# Finding the thickness of a film with (11-20) faces at which ZrSiC2 (R3m) reaches the wanted surface energy

We look for the thickness of a film with (11-20) faces at which ZrSiC2 (R3m) has a surface energy of 1.48 J/m², within 0.02 J/m². All runs use PBEsol in GPAW. Calculations can be run at 4.9, 6.6, 8.2 and 9.9 Å and at no other settings.

Starting at 6.6 Å gives 1.54 J/m².

The value is too high. With one run the direction is unknown, so we try 4.9 Å, which gives 1.77 J/m².

The last step moved away from the target. At 8.2 Å, on the other side, the result is 1.47 J/m².

The target, 1.48 J/m², is met within tolerance. Search complete.